## A crystal with a chosen formation energy, picked from crystals that contain germanium

Target: a formation energy of 0.2905 eV/atom, within 0.0300 eV/atom. Candidates: 10 crystals that contain germanium. Each is calculated in turn with PBEsol in GPAW 26.7.0.

The volume per atom of each candidate is known from earlier calculations. The table lists them.

```
candidate      structure  volume per atom (Å³)
LaCu2Ge2          I4/mmm                  17.7
Ge3PbTe2Se2         C2/m                  25.3
Ni3PdPt2SiGe2         Pm                  13.3
Ge15Sn              P3m1                  23.6
Si3GeSn               Cm                  23.2
GePb5               P3m1                  37.6
TaGe2Sb              R3m                  20.2
Be2SiGeAs3P           P1                  18.7
MnNiPdGe           F-43m                  13.1
WSiGe               Cmcm                  14.2
```

In earlier data on crystals that contain germanium, candidates whose volume per atom is larger mostly also have a formation energy that is higher. The next pick relies on this. First candidate: Be2SiGeAs3P, with −0.2173 eV/atom. This is too low. The next candidate is Ge3PbTe2Se2, whose volume per atom is larger, at 25.3 Å³. It gives −0.2119 eV/atom. The result is below the target. GePb5 has a larger volume per atom (37.6 Å³) and is tried next. It gives 0.3015 eV/atom. This is the one that was looked for, with the target of 0.2905 eV/atom met.